I wanted one of 11 point defects in crystals that contain selenium with a change in volume per atom of -0.874 %, within 0.100 %. The candidates were calculated one by one with PBE+D3(BJ) in VASP. The table below lists the distance to the site's neighbours of each candidate, as known from earlier calculations.

```json
[
  {"candidate": "W3Se2S4", "crystal structure": "P3m1", "defect": "Br-doped, cell of 36 atoms", "mean distance to neighbours (Å)": 2.6423},
  {"candidate": "Bi6TeSe5", "crystal structure": "P3m1", "defect": "P-doped, cell of 36 atoms", "mean distance to neighbours (Å)": 2.7401},
  {"candidate": "GaInSeS", "crystal structure": "R3m", "defect": "Zn-doped, cell of 28 atoms", "mean distance to neighbours (Å)": 2.3823},
  {"candidate": "Mo4Te3Se2S3", "crystal structure": "P3m1", "defect": "Bi-doped, cell of 36 atoms", "mean distance to neighbours (Å)": 2.8784},
  {"candidate": "ZrHf3SeS7", "crystal structure": "Cm", "defect": "Nb-doped, cell of 24 atoms", "mean distance to neighbours (Å)": 2.5003},
  {"candidate": "ScSbTe2Se", "crystal structure": "Cm", "defect": "Ge-doped, cell of 30 atoms", "mean distance to neighbours (Å)": 3.2014},
  {"candidate": "Sb2Te2Se", "crystal structure": "C2/m", "defect": "Cl-doped, cell of 30 atoms", "mean distance to neighbours (Å)": 3.1562},
  {"candidate": "Bi2Se3", "crystal structure": "R-3m", "defect": "16.7% Cl, −1% biaxial strain in the (0001) plane", "mean distance to neighbours (Å)": 2.9048},
  {"candidate": "W2SeS3", "crystal structure": "R3m", "defect": "Cl-doped, cell of 24 atoms", "mean distance to neighbours (Å)": 2.5412},
  {"candidate": "Bi3Te2Se", "crystal structure": "P3m1", "defect": "P-doped, cell of 36 atoms", "mean distance to neighbours (Å)": 2.7696},
  {"candidate": "Mo3TeSe4S", "crystal structure": "Cm", "defect": "P-doped, cell of 27 atoms", "mean distance to neighbours (Å)": 2.4185}
]
```

What helps here is that, in earlier results for point defects in crystals that contain selenium, a larger distance to the site's neighbours has mostly come with a larger change in volume per atom. So the distance to the site's neighbours can guide which one to check.

First up: Nb-doped ZrHf3SeS7, with a change in volume per atom of -1.954 %.

Too low means going to a larger distance to the site's neighbours. For P-doped Bi6TeSe5 (distance to the site's neighbours 2.7401 Å) the result is -1.249 %.

The linear estimate from the last two results is a distance to the site's neighbours of about 2.8677 Å. Bi-doped Mo4Te3Se2S3 comes closest among those left, with 2.8784 Å, and gives 0.074 %.

A straight-line fit to the last two points suggests a distance to the site's neighbours of about 2.7793 Å. That makes P-doped Bi3Te2Se (2.7696 Å) the best remaining pick, and it comes out at -0.931 %.

It's within the tolerance, so this is the one. Total: four runs.